Finding the pressure that gives C5F4 (P2_1/c) the wanted lattice parameter c

Goal: find the pressure that brings the lattice parameter c of C5F4 (P2_1/c) to 8.783 Å within 0.030 Å, using HSE06+D3(BJ) calculations in the unnamed plane-wave code. Only the following settings can be run: 0, 0.5, 1 and 1.5 GPa.

My first setting was 0 GPa, which gives 9.010 Å. Status: the value is too high. From physics, pressure usually shortens the lattice parameters. I therefore ran 0.5 GPa next, which returned 8.775 Å. The result is within tolerance of the target, so no further runs are needed. Total: two runs.